At which strain along [0001] under uniaxial stress does the mean nearest-neighbour distance of SiC (P6_3mc) reach 1.8751 Å, within 0.0020 Å? I ran PBEsol calculations in GPAW 26.7.0 to find out. The settings we could run are -4.5, -3, -1.5 and 0 %. Nothing in between was computed.

At 0 % the result is 1.8888 Å.

The value so far is too high. Since stretching a crystal usually moves its atoms apart, the next run goes to −1.5 %, which gives 1.8737 Å.

Good enough. The search ends here, after two runs in total.

If one wanted exactly 1.8751 Å, interpolation points to about −1.36 %.